Using VASP with PBEsol, runs for Ag5PS4I2 (Amm2) at different values of biaxial strain in the (001) plane are made until the volume per atom comes within 0.010 Å³ of 23.065 Å³. Of all possible settings, only -1, 0, +1 and +2 % can be used in a run.

A first run is made at +2 % and gives 23.096 Å³. Current result is too high, and stretching a crystal usually gives it more volume. That points to +1 %, which comes out at 23.033 Å³. Outcome: nothing within tolerance. Results for the neighbouring settings +1 % and +2 % lie on either side of 23.065 Å³. +2 % comes closest with 23.096 Å³, and a straight line between the two reaches the target at about +1.5 %.